For AlGaO3 (C2/m), the share of O replaced by N is sought at which the maximum gap near the Fermi level comes to 2.016 eV, within 0.050 eV. Each run is a calculation with PBEsol+D3(BJ) in SIESTA 5.4.2. The structures used here are those obtained from a previous relaxation with PBE. The set of settings at which calculations were possible is limited to 0, 5.56, 8.33 and 16.67 %.

Calculated at 8.33 %, the value is 2.123 eV. The result exceeds the target, but one run alone does not show which way to move. A second run at 16.67 % gives 1.866 eV. The search ends without a suitable setting. Although 2.016 eV lies between the results for 8.33 % and 16.67 %, which are adjacent among the available settings, both fall outside the tolerance. Of these, 8.33 % comes closest, giving 2.123 eV, and a straight line between the two results would reach the target near 11.8 %.